At which biaxial strain in the (0001) plane does the maximum zone-centre phonon frequency without LO shift of ScAlN2 (P3m1) come to 644.7 cm⁻¹, within 1.0 cm⁻¹? We find out with PBEsol in VASP 6.6.1. Our data set gives results at -1.2, 0, +1.2 and +2.4 % only.

The search starts at 0 %, with a result of 662.2 cm⁻¹. The result lies too high. A single run cannot show the trend. We test -1.2 % and get 675.4 cm⁻¹. A straight line through the last two runs reaches the target at about +1.6 %. The nearest available setting is +1.2 %. It gives 647.6 cm⁻¹. We are closer but not there. So we continue to +2.4 % and get 640.4 cm⁻¹. The search ends without a match. Results for +1.2 % and +2.4 % bracket the target of 644.7 cm⁻¹, but both miss the tolerance. We report +1.2 % as the closest, at 647.6 cm⁻¹. Linear interpolation puts the target near +1.7 %.

The table below gives the runs in the sequence they were made.

```
strain (%),"max. phonon at Γ, no LO shift (cm⁻¹)"
0,662.2
-1.2,675.4
1.2,647.6
2.4,640.4
```